Among 11 crystals of space group P2/m, the task is to find one with a maximum zone-centre phonon frequency without LO shift of 419 cm⁻¹, within 7 cm⁻¹. The maximum zone-centre phonon frequency without LO shift is calculated with LDA in SIESTA, one candidate at a time. The table below lists the mean atomic mass of each candidate, which is already known.

```
candidate,mean atomic mass (u)
TiSnSe4,80.41
ZrSnS4,56.36
PtReS4,84.92
Y2GaInN4,52.30
BaSrSi4,56.22
FeCo2Ni,58.10
In2NiCu,87.97
ZrSnSe4,87.64
BiSbTe3,142.71
HfTaSe4,112.55
Al2CuAu,78.62
```

The selection is guided by a trend seen in earlier results for crystals of space group P2/m: a higher mean atomic mass mostly comes with a lower maximum zone-centre phonon frequency without LO shift.

1. First, ZrSnSe4 is calculated, giving 248 cm⁻¹.
2. That is too low. A candidate with a lower mean atomic mass is needed, so Y2GaInN4 (52.30 u) comes next and gives 612 cm⁻¹.
3. A straight line through the last two results puts the target at a mean atomic mass of about 71.04 u. Of the candidates left, Al2CuAu comes nearest, at 78.62 u, and it gives 379 cm⁻¹.
4. Since the value is too low, the next choice is FeCo2Ni, with a lower mean atomic mass of 58.10 u. The result is 315 cm⁻¹.
5. For FeCo2Ni, the value moved away from the target rather than toward it. The mean atomic mass is therefore not all that counts, and the search goes on. Since the value is too low, the next choice is BaSrSi4, with a lower mean atomic mass of 56.22 u. The result is 421 cm⁻¹.

That value is close enough to 419 cm⁻¹, so this crystal is the one sought, found after five runs.